The question to be answered is which of 13 crystals that contain titanium has a density of 4.334 g/cm³, within 0.100 g/cm³. The density is calculated for one candidate at a time with r2SCAN in the unnamed code. The mean atomic mass of each candidate is already known and is listed below.

```
candidate,structure,mean atomic mass (u)
ZrTiSi2,Pmmm,48.82
Ti2Al5Mo,P4/mmm,40.82
TiSiS4,I4_1/amd,34.03
Ti2NbWSi4,Pmm2,60.60
Sr2HfTiO6,P4/mmm,49.76
Ti2VPt,Heusler,85.44
Ti3Cu2P6TeO24,R3,26.89
HfTi3O8,Pm,37.51
TiAg2MoO6,P4/mmm,45.56
ZrTiC,R3m,50.37
HfTiS4,P2_1/m,59.10
ZrTi5O6,P-62m,35.55
KSrTi2O6,P4/mmm,31.84
```

Earlier results for crystals that contain titanium show that those with a higher mean atomic mass mostly have a higher density. This is used to guide the choice of the next candidate.

1. The search is begun with ZrTiC, for which 5.514 g/cm³ is obtained.
2. This is too high, so a crystal with a lower mean atomic mass is taken next: Ti2Al5Mo, whose mean atomic mass is 40.82 u. It gives 4.377 g/cm³.

This crystal is therefore the one sought, and the search is ended.